# Candidate crystals of space group P-6m2 for a prescribed electronic permittivity

Which of 10 crystals of space group P-6m2 has an electronic permittivity of 7.8, within 0.2? Calculations with PBE in VASP are run for one candidate at a time. Previous calculations have determined the band gap of all candidates. The table gives these results.

| candidate | band gap (eV) |
|---|---|
| YHSe | 1.5 |
| LiScO2 | 3.0 |
| Rb3BrCl2 | 4.2 |
| LaBe2N2Cl | 1.5 |
| K3BrCl2 | 4.3 |
| Cs3BrCl2 | 4.4 |
| La2Se2S | 1.3 |
| SiC | 0.6 |
| Tl3I2Br | 2.0 |
| YBe2N2Cl | 1.1 |

Among crystals of space group P-6m2, a larger band gap mostly goes with a smaller value of the electronic permittivity, according to earlier results. The search uses this relation.

Tl3I2Br is calculated first. The result is 5.1. Too low a value calls for a smaller band gap. The candidate SiC, with 0.6 eV, is calculated next and gives 8.6. Fitting a straight line through the last two results points to a band gap of about 0.9 eV. YBe2N2Cl is the closest candidate left, at 1.1 eV, and gives 6.2. The search ends without a match. The results so far and the rule that guided the search put the band gap of the wanted crystal between 0.6 eV and 1.1 eV. None of the untried candidates falls in that range. The closest result was that of SiC, at 8.6.